## Which of the crystals of three elements meets the minimum direct gap target

Using revPBE in VASP, candidates from 8 crystals of three elements are calculated in turn to find a minimum direct gap of 2.5 eV, within 0.1 eV. Geometries come from an earlier relaxation with PBEsol. Candidates with their known mean atomic mass:

| candidate | structure | mean atomic mass (u) |
|---|---|---|
| HfSnO4 | P2_1/m | 60.20 |
| ScAl2N3 | P3m1 | 23.49 |
| Al2AsP | Pm | 39.96 |
| Ti3GeO8 | P2 | 28.69 |
| HfSi3C4 | P3m1 | 38.85 |
| ScNbO4 | P-4m2 | 33.64 |
| ScAlN2 | P3m1 | 24.99 |
| CuInS2 | I-42d | 60.62 |

Earlier results for crystals of three elements show that those with a higher mean atomic mass mostly have a smaller minimum direct gap. This guides the choice.

A first calculation for HfSi3C4 gives 1.3 eV.

Since the value is too low, ScAl2N3 is tried next for its lower mean atomic mass of 23.49 u. It gives 3.1 eV.

The last two results give a linear estimate of about 28.61 u for the mean atomic mass. Among the remaining crystals Ti3GeO8 is closest, at 28.69 u. It gives 2.5 eV.

Found after three runs: this crystal is within the tolerance of the target value.